The aim was to find which of 13 crystals that contain cadmium had a formation energy of -0.921 eV/atom, within 0.100 eV/atom. The formation energy was calculated for one candidate at a time with LDA in SIESTA 5.4.2. The candidates and their known mean atomic masses are listed below.

| candidate | structure | mean atomic mass (u) |
|---|---|---|
| Mg2Cd2TeSeS2 | Amm2 | 68.02 |
| Ga2CdO4 | spinel | 45.12 |
| Na2Cd2TeC | Pmm2 | 68.40 |
| CdSiSbAs | I2_12_12_1 | 84.29 |
| Zn3Cd3Te5Se | P3m1 | 104.20 |
| Mg3CdTe3Se | Pmm2 | 80.89 |
| Cd5Hg3SeS7 | P3m1 | 91.70 |
| Cd2Pt | antifluorite | 139.97 |
| ZrHfCd2O6 | R3 | 59.05 |
| CdCu2SiTe4 | I-42m | 97.25 |
| CdPbSe2 | R3m | 119.39 |
| Mg3CdO4 | Cm | 31.17 |
| Zn3CdTe2S2 | P3m1 | 78.48 |

Earlier results for crystals that contain cadmium showed that those with a higher mean atomic mass mostly had a higher formation energy. This trend guided the choice of candidates.

For ZrHfCd2O6, the first candidate, the result was -2.976 eV/atom. Too low. A higher mean atomic mass was sought, and CdPbSe2, at 119.39 u, gave -0.329 eV/atom. A straight line through the last two results put the target at a mean atomic mass of about 105.89 u. Of the remaining candidates, Zn3Cd3Te5Se came nearest (104.20 u) and gave -0.271 eV/atom. Against expectation, Zn3Cd3Te5Se moved the result away from the target, showing that the mean atomic mass did not account for everything. The search continued. Since the value exceeded the target, CdSiSbAs was chosen for its lower mean atomic mass of 84.29 u. Its result was 0.041 eV/atom. The result for CdSiSbAs moved away from the target, against the rule of thumb, so the mean atomic mass was not all that counted. The search continued. Since the value exceeded the target, Mg2Cd2TeSeS2 was chosen for its lower mean atomic mass of 68.02 u. Its result was -0.898 eV/atom. The match was found here, after five runs.